Formation energy among crystals that contain cadmium

Among 12 crystals that contain cadmium, the target is a formation energy of −0.714 eV/atom to within 0.020 eV/atom. Calculations use PBEsol in GPAW and treat one candidate at a time.

The mean atomic mass of each candidate is known in advance:

| candidate | mean atomic mass (u) |
|---|---|
| CdAu2SiSe4 (I-4) | 106.29 |
| ZnCd3Te4 (P3m1) | 114.13 |
| Zn2Cd4Se3S3 (P3m1) | 76.12 |
| ZnCd3S4 (Cmmm) | 66.36 |
| Cd2Sn2SeS3 (Cm) | 79.67 |
| Zn2Cd3S5 (Cm) | 62.83 |
| Cd3Pt3Ge2 (Pmm2) | 133.47 |
| Cs3CdBr5 (I4/mcm) | 101.18 |
| ZnCd3SeS3 (Cm) | 72.22 |
| MgZnCd2Se4 (P3m1) | 78.80 |
| Cd4Te3S (Pm-3m) | 108.06 |
| Cd2SnTeS2 (Imm2) | 89.21 |

For crystals that contain cadmium, earlier results indicate that the formation energy is mostly higher where the mean atomic mass is higher. The choice of candidates follows this trend.

Candidate 1, Cd2Sn2SeS3, yields −0.478 eV/atom. That is too high, so a crystal with a lower mean atomic mass comes next: ZnCd3S4, with a mean atomic mass of 66.36 u. It gives −0.545 eV/atom. Above target, so the search moves to Zn2Cd3S5, with a lower mean atomic mass (62.83 u), and obtains −0.704 eV/atom. This value matches the target of −0.714 eV/atom within the tolerance, so the search ends with this crystal.